Screening crystals of space group C2/c by mean nearest-neighbour distance

The target is a mean nearest-neighbour distance of 2.50 Å with a tolerance of 0.05 Å, among 11 crystals of space group C2/c. Calculations use PBE in VASP 6.6.1, one candidate at a time.

Known values of mean atomic mass for all candidates:

| candidate | mean atomic mass (u) |
|---|---|
| Ca3Sc2N4 | 29.57 |
| NaAlSi2O6 | 20.21 |
| CuSbS2 | 62.36 |
| CO2 | 14.67 |
| CaAg2O2 | 57.56 |
| TaNb2C3 | 67.13 |
| NiH2SO5 | 19.20 |
| CsFeTe2 | 110.99 |
| SiSn | 73.40 |
| Li6Hf2Se7 | 63.43 |
| Sc3AlInN5 | 34.67 |

In earlier results on crystals of space group C2/c, the mean nearest-neighbour distance was mostly larger for those with a higher mean atomic mass. This trend guides the choice. The first candidate is CuSbS2, with a mean nearest-neighbour distance of 2.33 Å. The result lies below the target. A crystal with a higher mean atomic mass comes next, TaNb2C3 (67.13 u), and gives 2.23 Å. TaNb2C3 goes against the rule of thumb, since its result lies further from the target. The mean atomic mass alone does not decide the outcome. To raise the value, the next choice has a higher mean atomic mass: SiSn, with 73.40 u, giving 2.51 Å. This crystal is the match, and the search concludes.